Using PBEsol in VASP 6.6.1, we calculate the surface energy of 12 films with (111) faces one by one until we find a value within 0.1 J/m² of 2.5 J/m².

Earlier calculations give the following values of mean nearest-neighbour distance for the candidates:

| candidate | crystal structure | film | mean nearest-neighbour distance (Å) |
|---|---|---|---|
| Co3Mo(111) | Cu3Au type | 4.1 Å | 2.377 |
| Cu2O(111) | Pn-3m | 4.9 Å | 1.824 |
| AgPt3(111) | Cu3Au type | 4.5 Å | 2.716 |
| Cs2HfCl6(111) | Fm-3m | 11.9 Å | 2.694 |
| Al3Ag(111) | Cu3Au type | 9.3 Å | 2.824 |
| Mg3Sn(111) | Cu3Au type | 10.3 Å | 3.124 |
| CuAu3(111) | Cu3Au type | 11.5 Å | 2.760 |
| Pd(111) | fcc | 4.5 Å | 2.739 |
| Te(111) | Pm-3m | 10.9 Å | 3.076 |
| Co(111) | fcc | 6.0 Å | 2.424 |
| Cs2ZrI6(111) | Fm-3m | 20.0 Å | 3.103 |
| HfAl3(111) | Cu3Au type | 21.1 Å | 2.831 |

Earlier results for films with (111) faces show that those with a larger mean nearest-neighbour distance mostly have a lower surface energy. We use this to guide the choice of the next candidate.

1. First up is Te(111), with a calculated surface energy of 0.4 J/m².
2. Since the value is too low, the next choice is Co3Mo(111), whose mean nearest-neighbour distance of 2.377 Å is smaller. It yields 2.7 J/m².
3. According to a straight line through the two most recent results, the target corresponds to a mean nearest-neighbour distance of about 2.438 Å. The candidate closest to this value is Co(111), with 2.424 Å, and it produces 2.5 J/m².

This is close enough to the target, and the search among the candidates ends here after three runs.